At which biaxial strain in its plane does the film height of ZrTeSe (single layer) come to 3.468 Å? The answer is found by calculations with PBEsol in Quantum ESPRESSO 7.5. A deviation of up to 0.010 Å is accepted. Calculations are restricted to the settings -3, -1.5, 0, +1.5 and +3 %.

A first calculation is made at +1.5 %. It returns 3.318 Å. The first value falls short of the target. To find the direction, a second run is made at -1.5 %. Its result is 3.444 Å. The direction was right, but the step was too small. A run at -3 %, further along, follows. The result is 3.501 Å. The results for the neighbouring settings -3 % and -1.5 % enclose the target of 3.468 Å. Both lie outside the tolerance. The workflow reports -1.5 % as the closest, with 3.444 Å. A straight line through the two results crosses the target at about -2.1 %.